## A wanted band gap for ZrSO (P4/nmm) by adjusting the thickness of a film with (100) faces

The aim is the thickness of a film with (100) faces at which ZrSO (P4/nmm) has a band gap of 1.12 eV, to within 0.05 eV. Calculations use PBE in Quantum ESPRESSO 7.5. Only the settings 3.6, 9, 14.4 and 19.9 Å are available for calculation, and no values in between can be run.

A first run at 9 Å yields 1.60 eV. That lies above the target. To find the direction, a second run is made at 3.6 Å, and it gives 2.05 eV. The last step went the wrong way, so 19.9 Å, on the other side, comes next. It gives 1.10 eV. This is within the tolerance. The search is complete after three runs.